# Search over thickness of a film with (10-10) faces for a set band gap of InN (wurtzite)

Question: at which thickness of a film with (10-10) faces does the band gap of InN (wurtzite) reach 0.63 eV, within 0.02 eV? Calculations with PBEsol in VASP are used to find out. The available settings are 6.1, 9.2, 12.3 and 15.3 Å, and no others can be run.

Beginning with 9.2 Å, the value comes out at 0.34 eV.

With the value below target, the next run goes to 6.1 Å to see the trend. It gives 0.62 eV. Close enough to 0.63 eV. Stopped after two runs.